For TiNb4N5 (I4/mmm), we search for the biaxial strain in the (100) plane at which the volume per atom equals 10.45 Å³ within 0.01 Å³. All runs use r2SCAN in the unnamed plane-wave code. Runs are possible at -0.5, 0, +0.5 and +1 %, and at no other setting.

We begin with 0 %. The result is 10.51 Å³.

The current result is too high. We use the fact that stretching a crystal usually gives it more volume and choose -0.5 % as the next setting. This run gives 10.45 Å³. We accept this result, since it falls within the tolerance around the target 10.45 Å³. The search ends after two runs.